Our question: among 13 bismuth-doped crystals, which one has a change in volume per atom of 2.170 %, to within 0.100 %? Each candidate is calculated separately with r2SCAN in VASP. From earlier calculations, we already know the distance to the site's neighbours of each candidate. They are listed here.

```
candidate   crystal structure                      defect  mean distance to neighbours (Å)
HfC                 rock salt  Bi-doped, cell of 32 atoms                           2.4244
TaPbS2               P6_3/mmc  Bi-doped, cell of 32 atoms                           2.9098
Ge                      Pm-3m  Bi-doped, cell of 32 atoms                           2.8602
HfTi5N6                  C2/m  Bi-doped, cell of 36 atoms                           2.3181
Sr2SnO4                  Cmce  Bi-doped, cell of 28 atoms                           2.2004
Si7Ge                      Pm  Bi-doped, cell of 32 atoms                           2.6524
MoP                   WC type  Bi-doped, cell of 36 atoms                           2.6706
MgZnCdTe3                P3m1  Bi-doped, cell of 36 atoms                           2.8341
MgZnO2                   R-3m  Bi-doped, cell of 32 atoms                           2.3366
SiGe7                    P3m1  Bi-doped, cell of 32 atoms                           2.7038
In2CdSnAs4              I-42m  Bi-doped, cell of 32 atoms                           2.7788
TaSi4C5                  P3m1  Bi-doped, cell of 40 atoms                           2.4004
ZnS               zinc blende  Bi-doped, cell of 32 atoms                           2.6004
```

A useful pattern from earlier results: among bismuth-doped crystals, a larger distance to the site's neighbours mostly comes with a smaller change in volume per atom. We will use this as a guide. Our first calculation is for Bi-doped TaPbS2, with a result of 0.225 %. Too low. The next candidate should have a smaller distance to the site's neighbours, so we take Bi-doped Si7Ge, at 2.6524 Å, and get 2.134 %. This is within the tolerance of the target, so this crystal is the one we were looking for.